Tuning the biaxial strain in the (001) plane to reach a chosen strain normal to the plane in TiBr4 (C2/c)

Take TiBr4 (C2/c). We change its biaxial strain in the (001) plane until the strain normal to the plane is 0.4 %, within 0.1 %. The calculations are r2SCAN+D3(BJ), done in VASP 6.6.1. There are runs at -2.4, -1.2, +1.2 and +2.4 %. Those are the only settings we can use.

The search begins at +1.2 %, which gives −0.4 %. The value came out too low. What we know is that a crystal that is stretched in a plane usually gets thinner across it. So −1.2 % is the sensible next step. It gives 0.5 %. That is close enough to the target. The search took two runs.